# Finding the pressure that gives Mg5Zn3S8 (R3m) the wanted volume per atom

The goal is a volume per atom of 15.872 Å³ for Mg5Zn3S8 (R3m), with a tolerance of 0.090 Å³, and the setting we vary is the pressure. Each run is a PBE calculation in VASP. The set of possible runs is limited to 0, 2.5, 5 and 10 GPa.

We start at 0 GPa and get 17.567 Å³. The current value is too high. It is known that pressure lowers the volume per atom. Following that, the next setting is 5 GPa, with a result of 16.588 Å³. A straight line through the last two results hits the target at roughly 8.7 GPa. The nearest setting to that is 10 GPa, which gives 15.833 Å³. That is within the tolerance, so the search ends here, after three runs.